Matching a required density of As (R-3m) through the pressure

This search looked for the pressure that gave As (R-3m) a density of 5.75 g/cm³, within 0.03 g/cm³. The density was calculated with PBE+D3(BJ), using the unnamed plane-wave code. We were able to run the calculations at -2, -1, 0, 0.3, 0.7, 1.5, 3, 5, 7.5 and 10 GPa and at no other settings.

At 0 GPa, the first calculation gave 5.96 g/cm³. At this point the value was too high. From physics, pressure raises the density. Following this, -1 GPa was run next and gave 5.83 g/cm³. A linear estimate based on the last two runs gave about -1.62 GPa. The run at the nearest available setting, -2 GPa, gave 5.69 g/cm³. Although the target of 5.75 g/cm³ fell between the results of -2 GPa and -1 GPa, neither of these neighbouring settings came within the tolerance, so the search found no setting. The nearest result was 5.69 g/cm³, obtained with -2 GPa. Linear interpolation placed the target at roughly -1.57 GPa.